**Picking a crystal by minimum direct gap among crystals that contain hafnium**

The question is which of 16 crystals that contain hafnium has a minimum direct gap of 3.695 eV, within 0.100 eV. I calculated the minimum direct gap with r2SCAN in VASP, one candidate at a time.

The table below lists the formation energy of each candidate, as known from earlier calculations.

| candidate | structure | formation energy (eV/atom) |
|---|---|---|
| NaHf2BiO6 | Fm-3m | -2.779 |
| HfSnO4 | P-42_1m | -2.869 |
| BaSrHf2O6 | I-42m | -3.740 |
| Hf2TiGeO8 | P2 | -3.198 |
| HfO2 | C2/m | -3.848 |
| HfGeO4 | P-42_1m | -2.791 |
| LaHfNO2 | I2_12_12_1 | -3.210 |
| Sr6HfO8 | Fm-3m | -3.230 |
| Hf3SnO8 | Amm2 | -3.336 |
| Hf2SiSnO8 | Cmm2 | -3.043 |
| Zr2HfSiO8 | Amm2 | -3.368 |
| HfSi2GeO8 | P-1 | -2.788 |
| Hf3N4 | C2/m | -1.988 |
| Hf3SnPb2O9 | P4/mmm | -2.763 |
| Cs2HfI3Br3 | R3m | -1.832 |
| HfCdO3 | I4/mcm | -2.750 |

Looking at earlier results for crystals that contain hafnium, those with a higher formation energy tend to have a smaller minimum direct gap. I used that to pick candidates.

1. First up: NaHf2BiO6, with a minimum direct gap of 1.414 eV.
2. The value falls short, so the search moves to a lower formation energy. HfO2, with -3.848 eV/atom, comes out at 5.796 eV.
3. A straight-line fit to the last two points suggests a formation energy of about -3.335 eV/atom. That makes Hf3SnO8 (-3.336 eV/atom) the best remaining pick, and it comes out at 3.762 eV.

Hf3SnO8 meets the target with 3.762 eV, against 3.695 eV, after three runs.